**Matching a specified minimum direct gap among crystals that contain germanium**

This search determines which of 10 crystals that contain germanium reaches a minimum direct gap of 3.0 eV within 0.1 eV. The minimum direct gap is obtained with HSE06@PBE in GPAW, for one candidate per run. Atomic positions and cell parameters were taken from a preceding PBEsol relaxation.

For guidance, the previously known mean atomic mass of each candidate is listed.

| candidate | mean atomic mass (u) |
|---|---|
| Ge3SnO8 (P2) | 38.7 |
| Si2GeSnO8 (C2/m) | 31.3 |
| Ag6MoGeS8 (Pm) | 67.0 |
| Ge2TeSe (R-3m) | 88.0 |
| SiGe (Pm) | 50.4 |
| Si7Ge3 (Imm2) | 41.4 |
| SiGeSnN4 (I2_12_12_1) | 39.4 |
| In2CdGeO6 (R3) | 51.1 |
| HfGeO3 (I4/m) | 59.8 |
| Ge2N2O (Cc) | 37.9 |

Earlier results for crystals that contain germanium show that those with a higher mean atomic mass mostly have a smaller minimum direct gap. This guides the choice of candidates. Run 1, Si2GeSnO8: 4.5 eV. Since the value exceeds the target, the search moves to a higher mean atomic mass. SiGe, at 50.4 u, gives 1.1 eV. Linear estimate: target at mean atomic mass ≈ 39.7 u. Nearest remaining candidate: SiGeSnN4, mean atomic mass 39.4 u. Result: 3.1 eV. This crystal meets the criterion, which concludes the search.